Goal: a density of 5.51 g/cm³ for Ge11Sn5 (Pmm2), within 0.01 g/cm³, by tuning the biaxial strain in the (010) plane. Calculations: GFN1-xTB in tblite. Runs are possible at -1.5, -0.75, 0, +0.75 and +1.5 % and at no other setting.

Starting at 0 %, I get 5.44 g/cm³. The current value is too low, and stretching a crystal usually lowers its density. That points me to -1.5 %, which came out at 5.52 g/cm³. Close enough to 5.51 g/cm³. Search done.